The aim is to find the biaxial strain in the (001) plane that brings the band gap of NbVO5 (Cm) to 1.98 eV, to within 0.01 eV. Each run is a calculation with rSCAN in VASP 6.6.1. Structural relaxation was done beforehand with PBEsol, a different method from that of the calculations themselves. Calculations are available only at -1.6, -0.8, 0, +0.8 and +1.6 %.

At -0.8 %, the first calculation gives 1.95 eV. This is below the target. One run does not show which way to go, so a second run is made at 0 %. It gives 1.91 eV. The last two runs, joined by a straight line, point to about -1.40 %. The nearest setting on offer is -1.6 %. It gives 2.02 eV. The search ends without a match. Between -1.6 % and -0.8 %, two adjacent settings, the result crosses the target of 1.98 eV, although neither comes within the tolerance. Of the two, -0.8 % comes closest with 1.95 eV. Interpolating linearly gives a setting of about -1.14 %.